Finding the biaxial strain in the (001) plane at which RbMg2AsSe (I-4m2) reaches a wanted minimum direct gap

Using SIESTA 5.4.2 with PBEsol+D3, we search for the biaxial strain in the (001) plane at which the minimum direct gap of RbMg2AsSe (I-4m2) equals 0.841 eV, allowing 0.006 eV. Runs can be performed at -1.5, -1, -0.5 and 0 %, but not at any intermediate setting.

The first calculation, at -0.5 %, yields 0.791 eV. The result falls short of the target, and with one point the direction is unclear. At -1 % we obtain 0.845 eV. This is within the tolerance, so the search ends here after two runs.